This entry tracks a search over strain along [111] under uniaxial stress for FeCo (CsCl type). The target is a volume per atom of 11.483 Å³ within 0.009 Å³, and each run uses PET-OMat-S in UPET. Runs can be done at 0, +1, +2 and +3 % only.

Run 1, at +1 %, comes out at 11.540 Å³.
Because stretching a crystal usually gives it more volume, a value that is too high means stepping toward 0 %. Result: 11.478 Å³.
This meets the tolerance. Search finished.
By interpolation, the setting for exactly 11.483 Å³ is about +0.08 %.